At what thickness of a film with (110) faces does the minimum direct gap of InAs (zinc blende) reach 0.837 eV, within 0.020 eV? Calculations with PBE+D3(BJ) in VASP are used to answer this. The calculations start from structures relaxed beforehand with PBE. Runs can be performed only at 4.4, 6.5, 8.7 and 10.9 Å.

A first run at 10.9 Å gives 0.582 eV. The search began at the end of the range. That first value was too low. So the remaining settings all lie on one side. Next comes 8.7 Å, which gives 0.789 eV.

Since the last step helped but fell short, the setting is taken further, to 4.4 Å, where the result is 1.529 eV. The target falls between the results at 4.4 Å and 8.7 Å. The setting 6.5 Å lies between them, and there the result is 0.835 eV. This falls within the tolerance of the target, so the search ends.

Table of runs, in order of execution:

```
thickness (Å),minimum direct gap (eV)
10.9,0.582
8.7,0.789
4.4,1.529
6.5,0.835
```